This entry records a search for the strain along [001] under uniaxial stress that brings the minimum direct gap of SiGe (zinc blende) to 2.039 eV, with a tolerance of 0.020 eV. Each run uses r2SCAN in the unnamed plane-wave code. Calculations are available only at 0, +1.2, +2.4 and +3.6 %.

The initial calculation, at 0 %, returns 2.151 eV.

With the first result too high at an end of the range, only one side of the settings was left to try. Setting +2.4 % came next and yielded 1.928 eV.

A linear estimate from the last two runs puts the target at roughly +1.2 %. The closest setting available is +1.2 %, and it gives 2.043 eV.

That is close enough to the target of 2.039 eV, and the search stops after three runs.